**Screening crystals of four elements by elastic constant C13**

Which of 14 crystals of four elements has an elastic constant C13 of 47.65 GPa, within 5.00 GPa? I calculated the elastic constant C13 for one candidate at a time, using MACE-MPA-0 in MACE 0.3.16.

Previous calculations provide the mean nearest-neighbour distance for all candidates, as follows:

```
candidate   structure  mean nearest-neighbour distance (Å)
Li2ZrWO6           R3                               1.9794
In6As3P2N        P3m1                               2.5145
La3BiCl4O4       I4mm                               2.6169
MgAl2PbO6      P4/mmm                               2.0292
Co2NiRuSi4       R-3m                               2.3788
BaMgAsCl       P4/nmm                               2.6955
CsYCdN2         P-4m2                               2.5420
YTaNi2Sn2         R3m                               2.5582
Ta4GeSnC4        P3m1                               2.1379
Mg2TiGeS6          R3                               2.3835
GaFeBi2O6          R3                               2.0454
TaVBe2C2        P-6m2                               1.9528
GaIn2Cu3O6      P-3m1                               1.9327
MnAl9HgMo       P-6m2                               2.6189
```

For crystals of four elements, earlier results show a lower elastic constant C13 mostly in those with a larger mean nearest-neighbour distance. The search follows this.

YTaNi2Sn2 comes first. The calculation gives 78.75 GPa. Above the target. BaMgAsCl has a larger mean nearest-neighbour distance, 2.6955 Å, and gives 20.75 GPa. A straight line through the last two results puts the target at a mean nearest-neighbour distance of about 2.6318 Å. Of those left, MnAl9HgMo comes nearest (2.6189 Å), and it gives 44.31 GPa. So this crystal is the one that was wanted, and no further candidates need to be checked.